We want to find the shear strain between [1-100] and [0001] at which TaNbN2 (P-62m) has a mean nearest-neighbour distance of 2.214 Å, give or take 0.003 Å. To find it, we run PBE calculations in VASP. The available settings are limited to 0, +1.5, +3 and +4.5 %.

The first run, at +1.5 %, gives 2.222 Å.

Since the value is too high and one run shows no direction, we add a run at +3 %. It comes out at 2.208 Å. The target of 2.214 Å sits between the results for +1.5 % and +3 %, two neighbouring settings, but neither comes within the tolerance. The search therefore ends with no setting found. The closer result belongs to +3 % at 2.208 Å, and a straight line between the two gives about +2.4 % as the point where the target would be met.